Finding the pressure at which H3C4S2NO (P-1) reaches a target density

Calculations with HSE06+D3 in VASP were used to determine the pressure at which H3C4S2NO (P-1) attains a density of 1.877 g/cm³, within 0.010 g/cm³. Within this study, runs can be made at 0, 0.5, 1 and 1.5 GPa and at no other setting.

The first run, at 0 GPa, gives 1.719 g/cm³. At this stage the result was too low. It is known that pressure raises the density, so 1 GPa was chosen next, giving 1.851 g/cm³.

The last step went in the right direction but not far enough, so we continued to 1.5 GPa, which gives 1.901 g/cm³. No setting reached the target of 1.877 g/cm³. The neighbouring settings 1 GPa and 1.5 GPa bracket it, but neither result lies within the tolerance. The closest is 1.5 GPa, with 1.901 g/cm³, and linear interpolation between the two results places the target at about 1.26 GPa.